**Matching a set volume per atom for K3SbTe4 (R3c) by varying the strain along [11-20] under uniaxial stress**

This entry records a search for the strain along [11-20] under uniaxial stress that brings the volume per atom of K3SbTe4 (R3c) to 40.62 Å³, with a tolerance of 0.01 Å³. Each run uses PBE in VASP 6.6.1. Runs can be carried out at -2.4, -1.6, -0.8 and 0 %, and nowhere in between.

Starting at -2.4 %, the result is 40.50 Å³.

At this stage the result is too low. It is known that stretching a crystal usually gives it more volume, so the search moved to -0.8 %, which gave 40.62 Å³. The result is within the tolerance, and no further runs are needed.